We seek the thickness of a film with (10-10) faces at which KSnAs (P6_3mc) has a surface energy of 0.595 J/m², to within 0.009 J/m², and determine it with PBEsol calculations in Quantum ESPRESSO 7.5. Calculations are available only at the following settings: 3.6, 7.1, 10.7 and 14.2 Å.

At 3.6 Å, the starting point, the result is 0.445 J/m². The first run used a setting at one end of the available range, and its value came out too low. Only the settings on one side of it therefore remain, and the next is 10.7 Å, which gives 0.598 J/m². That is within the tolerance, and the search stops here.